### Selecting among crystals of space group R3m by Fermi velocity

Which of 9 crystals of space group R3m has a Fermi velocity of 4.548 ×10⁵ m/s, within 0.100 ×10⁵ m/s? The candidates were calculated one at a time with PBEsol in VASP to answer this.

For every candidate, the table below gives the mean atomic mass, which was known beforehand.

```
candidate  mean atomic mass (u)
ZnPtP2                     80.6
HfCrNO                     65.1
GaSbAsN                    70.1
Ga2AsN                     57.1
NbInSi2                    66.0
CdGeP2                     61.7
Ni2NF                      37.6
TaMoN                      97.0
AlTlPN                     69.1
```

Earlier results for crystals of space group R3m show that those with a higher mean atomic mass mostly have a higher Fermi velocity, and this guided the choice of candidates.

The first candidate is ZnPtP2, whose Fermi velocity comes out as 6.573 ×10⁵ m/s.

To bring the value down, the search moves to a lower mean atomic mass and takes CdGeP2 (61.7 u), which gives 3.755 ×10⁵ m/s.

A linear estimate based on the last two results suggests a mean atomic mass of about 67.0 u. The nearest remaining candidate is NbInSi2, at 66.0 u, with a result of 4.585 ×10⁵ m/s.

This is the crystal the search was looking for, so no further candidates were examined.